This search seeks the biaxial strain in the (010) plane at which the volume per atom of Si4Ge5Sn (Cm) equals 24.688 Å³ within 0.060 Å³, computed with GFN1-xTB in tblite 0.8.0. The accessible settings are restricted to 0, +1.2, +2.4 and +3.6 %.

We begin at +3.6 % and obtain 25.081 Å³.

The current value is too high, and stretching a crystal usually gives it more volume. The search therefore moves to +1.2 %, with 24.267 Å³.

From a straight line through the last two points, the target lies near +2.4 %. The run at +2.4 %, closest to it, yields 24.660 Å³.

The result lies within tolerance, so the search stops after three runs.